Finding a suitable maximum zone-centre phonon frequency without LO shift among crystals that contain calcium

The aim is to find, among 9 crystals that contain calcium, a crystal with a maximum zone-centre phonon frequency without LO shift of 369 cm⁻¹, allowing 20 cm⁻¹. Calculations with PBEsol in GPAW are done for one candidate after another. For each candidate, the table below lists the bulk modulus obtained in earlier calculations.

| candidate | bulk modulus (GPa) |
|---|---|
| Ca3Ag3AsP2 (P-62m) | 76.54 |
| CaMgSi2O6 (R-3) | 131.73 |
| CaAlAsO (P6_3mc) | 71.67 |
| CaBi3 (Cu3Au type) | 51.35 |
| Ca2AsCl (R-3m) | 35.85 |
| CaAuSb (half-Heusler) | 66.05 |
| CaTe (rock salt) | 40.78 |
| Ca3GeO (Pm-3m) | 63.01 |
| CaLiAlAg (F-43m) | 47.37 |

Earlier results give a useful pointer here: among crystals that contain calcium, those with a higher bulk modulus tend, in most cases, to have a higher maximum zone-centre phonon frequency without LO shift as well.

1. We begin with CaBi3, for which the calculation gives 141 cm⁻¹.
2. Since the value is too low, we move to a crystal with a higher bulk modulus, namely Ca3Ag3AsP2 at 76.54 GPa. Its result is 272 cm⁻¹.
3. As the value is too low, the next candidate should have a higher bulk modulus. For CaMgSi2O6, with 131.73 GPa, the calculation gives 792 cm⁻¹.

The search can be summarised briefly. Its guiding rule and the values found so far indicate a bulk modulus between 76.54 GPa and 131.73 GPa for the wanted crystal. No candidate left to try has a value in that window, and so the search concludes without a result. Across the three runs, the value nearest the mark was 272 cm⁻¹, obtained for Ca3Ag3AsP2.